Finding the biaxial strain in the (010) plane that gives Ba2LaNbO6 (C2/m) a chosen minimum direct gap

Calculations with LAK, run in VASP, can tell us at which biaxial strain in the (010) plane the minimum direct gap of Ba2LaNbO6 (C2/m) comes to 3.786 eV, within a tolerance of 0.005 eV. These calculations start from structures that had already been relaxed, using r2SCAN rather than the method applied here. The calculations can only be carried out at a fixed set of settings, namely -1.5, -0.75, 0, +0.75 and +1.5 %.

At 0 %, the starting point, the result is 3.852 eV. Since the result lies above the target and one run says nothing about the trend, a second run follows at +0.75 %. The result is 3.821 eV. If the result changed in a straight line, the target would lie at about +1.60 %. The run at +1.5 %, the nearest available setting, gives 3.787 eV. This is close enough to the target of 3.786 eV, so the search stops after three runs.

The table below lists every run described above, in the order in which it was carried out.

```
strain (%)  minimum direct gap (eV)
0                             3.852
0.75                          3.821
1.5                           3.787
```